For TiNbAl2Co4 (P-4m2), the question is at which biaxial strain in the (001) plane the strain normal to the plane reaches 0.5 %, within 0.1 %. Calculations with PBE in Quantum ESPRESSO answer it one run at a time. The calculations can only be carried out at a fixed set of settings, namely -1, -0.5, +0.5 and +1 %.

The search opens at +1 %, with a result of -1.1 %. With the current result too low, physics offers a clear hint: a crystal that is stretched in a plane usually gets thinner across it. Following that hint, the search moves to -0.5 %, which gives 0.5 %. The target of 0.5 % has now been reached closely enough, and the search finishes after two runs.